### A hunt through crystals of space group I4_1/amd for a target formation energy

Which of 12 crystals of space group I4_1/amd has a formation energy of -0.633 eV/atom, within 0.100 eV/atom? To find out, we calculate the formation energy with LDA in GPAW, one candidate at a time.

Each candidate's mean atomic mass is known in advance, as the table shows:

```
candidate  mean atomic mass (u)
Ge2C                      52.42
TiO2                      26.62
ScInN2                    46.95
W2N                      127.23
ZnCu2O4                   36.64
ZrO2                      41.07
Ta2N                     125.30
Mo2N                      68.64
LuNbO4                    55.31
Ge2Sn                     87.99
LaVO4                     42.31
GeO2                      34.88
```

Earlier results for crystals of space group I4_1/amd offer a useful guide: those with a higher mean atomic mass mostly have a higher formation energy as well.

The first candidate is Ge2Sn, with a formation energy of 0.043 eV/atom.

That is too high, so the next pick has a lower mean atomic mass: Mo2N, at 68.64 u. It gives -0.588 eV/atom.

That settles it: this crystal is the one we were after.